# A search over the strain along [001] under uniaxial stress for a target volume per atom of FeSO4 (Pnma)

The task is to find the strain along [001] under uniaxial stress that brings the volume per atom of FeSO4 (Pnma) to 11.766 Å³, within 0.007 Å³. Each run is a calculation with PBEsol in VASP. Runs are possible at 0, +1, +2 and +3 %, and at no other setting.

A first calculation at 0 % yields 11.619 Å³. So far the result is too low. It is known that stretching a crystal usually gives it more volume. The search therefore moves to +2 %. The value there is 11.714 Å³. The last two runs define a straight line. It meets the target at roughly +3.1 %. The closest setting available is +3 %, with a result of 11.762 Å³. This lies within the tolerance of the target, so the search ends.